Searching crystals that contain antimony for a wanted bulk modulus

Using PET-OMat-S in UPET, we calculate the bulk modulus of 9 crystals that contain antimony one at a time until one comes to 57.29 GPa, within 0.70 GPa. The following table summarises what earlier calculations tell us about the mean nearest-neighbour distance of each candidate.

```
candidate           mean nearest-neighbour distance (Å)
Al6SbAs5 (P3m1)                                   2.495
Al4Ga2Sb3AsP2 (Pm)                                2.503
Al3Ga3Sb4As2 (Pm)                                 2.587
In4SbAs2P (Cmmm)                                  2.830
Ga7Sb6P (R3m)                                     2.620
NbSbTe8 (P422)                                    2.941
AlGa3Sb2As2 (Fmm2)                                2.560
Ga2InSb3 (P6_3mc)                                 2.726
AlGaIn2Sb4 (Pm)                                   2.734
```

Within crystals that contain antimony, earlier results show the mean nearest-neighbour distances and bulk moduli mostly moving in opposite directions, with a larger mean nearest-neighbour distance usually meaning a lower bulk modulus. This is what guides our choice.

1. We start with AlGa3Sb2As2, which gives 52.31 GPa.
2. The result is below the target, so we pick a crystal with a smaller mean nearest-neighbour distance. Al4Ga2Sb3AsP2, at 2.503 Å, gives 57.08 GPa.

This crystal meets the target of 57.29 GPa within the tolerance, which ends the search after two runs.